# Volume per atom of ZnGa2O4 (spinel) as a function of strain along [111] under uniaxial stress

For ZnGa2O4 (spinel), the volume per atom depends on strain along [111] under uniaxial stress. Which value gives 10.430 Å³, within 0.007 Å³? PBEsol calculations in Quantum ESPRESSO 7.5 decide. For this search, the available settings are 0, +1, +2 and +3 %. Values in between cannot be calculated.

The search begins at +2 %, with a result of 10.486 Å³. We know that stretching a crystal usually gives it more volume. The current value is too high. This points to +1 % as the next setting. The result is 10.433 Å³. The result matches 10.430 Å³ within the tolerance. We stop here.